I want to find, among 14 crystals of space group P4/mmm, one with a maximum zone-centre phonon frequency without LO shift of 730 cm⁻¹, within 20 cm⁻¹. I compute the candidates one after another with MACE-MPA-0 in MACE 0.3.16. Before starting, I collect the known mean nearest-neighbour distance of each candidate from earlier calculations in a table.

```
candidate   mean nearest-neighbour distance (Å)
GaPb2SbO6                                  2.14
BaMgSn2O6                                  2.21
K2HgSnCl6                                  2.90
Sr3ZrTi2O9                                 2.14
GaCo4Ni3                                   2.49
TaCoRu2                                    2.70
HfCrC2                                     2.20
K2TaVO6                                    2.11
La2ZrPbO6                                  2.25
Al2CoMo                                    2.52
Ba2VMoO6                                   2.19
LiInS                                      2.57
Sc2CoSn                                    2.81
ZnFeCo2                                    2.47
```

In earlier results for crystals of space group P4/mmm, the ones with a larger mean nearest-neighbour distance have mostly shown a lower maximum zone-centre phonon frequency without LO shift. This guides which candidate I try next.

Run 1: Sr3ZrTi2O9, with a maximum zone-centre phonon frequency without LO shift of 801 cm⁻¹. With the result above the target, I go to a larger mean nearest-neighbour distance and calculate BaMgSn2O6 (2.21 Å). It gives 762 cm⁻¹. From a straight line through the previous two points, I expect the target at a mean nearest-neighbour distance of roughly 2.27 Å. I calculate La2ZrPbO6 (2.25 Å), the nearest one left, and obtain 720 cm⁻¹. With this crystal the target is met, and I end the search after three runs.